## A search among crystals of space group R3m for a chosen minimum optical phonon frequency

Among 14 crystals of space group R3m, which one has a minimum optical phonon frequency of 94.37 cm⁻¹ to within 4.00 cm⁻¹? We calculate the minimum optical phonon frequency with r2SCAN in the unnamed plane-wave code, taking one candidate at a time.

The table below lists the mean nearest-neighbour distance of each candidate, as known from earlier calculations.

| candidate | mean nearest-neighbour distance (Å) |
|---|---|
| Al3GaSb4 | 2.67 |
| Mg2BeCd2Te5 | 2.70 |
| ScAlSb2O6 | 1.96 |
| AlGa4P5 | 2.36 |
| Mg2Cd2TeS3 | 2.52 |
| GaAlSb2 | 2.66 |
| AlIn4Sb3As2 | 2.68 |
| TaSiC2 | 1.96 |
| SrZrO2 | 2.14 |
| MgSnN2 | 2.05 |
| ZnO | 1.97 |
| Ga5Sb4As | 2.59 |
| Ga3B2Sb5 | 2.44 |
| LiCSN | 1.48 |

For crystals of space group R3m, earlier results indicate that the minimum optical phonon frequency is mostly lower where the mean nearest-neighbour distance is larger. The choice of candidates follows this trend. For Ga3B2Sb5, the first candidate, the calculation yields 38.30 cm⁻¹. Since the value is too low, we choose ScAlSb2O6, which has a smaller mean nearest-neighbour distance of 1.96 Å. The calculation yields 71.76 cm⁻¹. To raise the value, the next candidate is LiCSN, with a smaller mean nearest-neighbour distance, namely 1.48 Å. Its result is 96.76 cm⁻¹. The result agrees with the target within the tolerance, so the search ends with this crystal.